Crystals that contain caesium screened by volume per atom

r2SCAN calculations in GPAW, done one candidate at a time, are used to find which of 11 crystals that contain caesium has a volume per atom within 1.0 Å³ of 32.4 Å³.

We already have the mean atomic mass for each crystal, as follows.

```
candidate            structure  mean atomic mass (u)
CsAgF3                  I4/mcm                 59.55
CsNaTe                  P4/nmm                 94.50
CsH                  rock salt                 66.96
Cs2PdI6                  Fm-3m                125.96
Cs2Cd2Br3Cl3              R-3m                 83.67
CsRbNaYCl6               F-43m                 54.30
CsNaI2                   P-3m1                102.42
CsCdI3        cubic perovskite                125.20
CsGeI3                     R3m                117.25
CsOs2O6                  Fd-3m                 67.71
Cs2ClF                    R-3m                 80.07
```

The choice is guided by earlier results for crystals that contain caesium, in which a higher mean atomic mass mostly goes with a larger volume per atom.

We start with CsRbNaYCl6, which gives 30.4 Å³.

The result lies below the target, so we pick CsH, whose mean atomic mass of 66.96 u is higher. Its result is 32.5 Å³.

This matches the target of 32.4 Å³ within the tolerance, so this crystal is the one we were looking for, found after two runs.